Adjustment of share of Ga replaced by Al to reach a chosen lattice parameter b for GaInSb2 (C222)

This section determines the share of Ga replaced by Al at which the lattice parameter b of GaInSb2 (C222) reaches 6.314 Å, within 0.002 Å. The answer is obtained from PET-OMAD-S calculations in UPET 0.3.1. The available runs are restricted to the settings 0, 33.3, 66.7 and 100 %.

The first run, at 66.7 %, gives 6.317 Å. As the value is too high and its dependence on the setting is not yet known, the next run is placed at 0 %. It gives 6.300 Å. The target is bracketed by the runs at 0 % and 66.7 %. The next run, at 33.3 %, gives 6.309 Å. No available setting reproduces the target of 6.314 Å within the tolerance. It lies between the results for the neighbouring settings 33.3 % and 66.7 %, of which 66.7 % is closer, with 6.317 Å. Linear interpolation between the two gives about 54 %.